## SiO2 (rutile): the strain along [100] under uniaxial stress at which a target band gap is reached

This page records a search for the strain along [100] under uniaxial stress that gives SiO2 (rutile) a band gap of 5.300 eV, within 0.020 eV. All runs were made with PBE+D2 in Quantum ESPRESSO. The crystal structures had been relaxed with PBEsol before these calculations. Runs can be performed at the following settings only: -3, -1.5, 0, +1.5 and +3 %.

The first run is made at +1.5 %, and 5.351 eV is obtained. This is too high, and with one run it is not yet known which way to go. A second run is made at +3 %, giving 5.306 eV. The result lies close enough to the target, and no further runs are needed. In total, two runs were made.